The ionisation energy of 12 sheets that contain oxygen is calculated one by one with rVV10 in the unnamed code until one comes to 4.86 eV within 0.20 eV. For each candidate, the band gap is known from earlier calculations:

```
candidate          form  band gap (eV)
AgNO2          2 layers           1.10
HfW2O8         2 layers           3.70
CaCl2O4    single layer           2.74
Tl2O           4 layers           0.74
TiGeO3         2 layers           1.62
ZnMoO4         2 layers           2.67
MoO3           3 layers           1.81
PbO            3 layers           1.56
MgMn2O8        3 layers           1.59
PbSeO3     single layer           3.52
CrClO          3 layers           0.77
CrH2O2     single layer           0.21
```

Within sheets that contain oxygen, earlier data link a larger band gap with a higher ionisation energy in most cases. This guides the choice, and the rule is not applied beyond sheets that contain oxygen.

A first calculation for CrClO yields 5.86 eV.

This is too high, so a crystal with a smaller band gap is next: CrH2O2, with 0.21 eV. It gives 2.84 eV.

A straight line through the last two results puts the target at a band gap of about 0.58 eV. Tl2O comes nearest among those left (0.74 eV) and gives 4.78 eV.

This crystal is the one sought, and the search ends after three runs.